**A crystal with a chosen density among crystals of space group Fm-3m that contain oxygen**

The question is which of 12 crystals of space group Fm-3m that contain oxygen has a density of 6.30 g/cm³, to within 0.10 g/cm³. We answer it with LDA calculations in SIESTA 5.4.2, one candidate at a time. The table collects the mean atomic mass of the candidates, which we know before starting.

```
candidate	mean atomic mass (u)
Ba2ScNbO6	51
Ba2YNbO6	55
WPb3O6	90
Rb2NbVO6	41
Sr2CaMoO6	41
SrIrPb2O6	79
Ba2ScTaO6	60
Ba2LiReO6	56
SrGe2PbO6	54
TiSnPb2O6	68
Sr2ZnWO6	52
CaMoPb2O6	65
```

We rely on earlier results for crystals of space group Fm-3m that contain oxygen, in which a higher mean atomic mass mostly accompanies a higher density, to select among the candidates. The first candidate, WPb3O6, gives 9.75 g/cm³. The value exceeds the target, and we choose Ba2YNbO6, whose mean atomic mass is lower at 55 u. It gives 6.32 g/cm³. This crystal meets the requirement, and no further candidates need checking.